The question is which of 10 crystals of space group Pm has an effective electron mass of 0.12 mₑ, within 0.03 mₑ. I answer it by calculating the candidates one after another with r2SCAN in VASP. The table below gives the band gap of each candidate, as known from earlier calculations.

| candidate | band gap (eV) |
|---|---|
| Si2GeSn3N8 | 1.70 |
| Al5InAs5P | 1.51 |
| ZrHf2SiO8 | 3.27 |
| KNaH4N2 | 2.38 |
| Al2In2SbAsP2 | 0.81 |
| GaInB2N4 | 1.05 |
| HfTi2SiO8 | 2.16 |
| NaAuH2S2 | 1.45 |
| YScBN3 | 1.28 |
| Cs4ZnHgCl8 | 3.53 |

Earlier results for crystals of space group Pm indicate that the effective electron mass tends to be larger when the band gap is larger, so I chose candidates with this in mind.

1. I started with Al5InAs5P. Its effective electron mass comes out as 0.32 mₑ.
2. Since the result is too high, I moved to Al2In2SbAsP2, whose band gap is smaller at 0.81 eV. The result is 0.13 mₑ.

With this result, I have found the crystal I was looking for, after two runs.